## Reaching a target volume per atom in ZrS2 (CdI2 type) by adjusting the strain along [1-100] under uniaxial stress

Using rev-vdW-DF2 in Quantum ESPRESSO, we look for the strain along [1-100] under uniaxial stress that brings the volume per atom of ZrS2 (CdI2 type) to 22.42 Å³, with a tolerance of 0.01 Å³. The available settings are limited to 0, +0.5, +1 and +1.5 %.

We start at +1 % and get 22.56 Å³.

Our current value is too high, and stretching a crystal usually gives it more volume. The search therefore moves to 0 %, which gives 22.42 Å³.

That is within the tolerance, so the search ends here.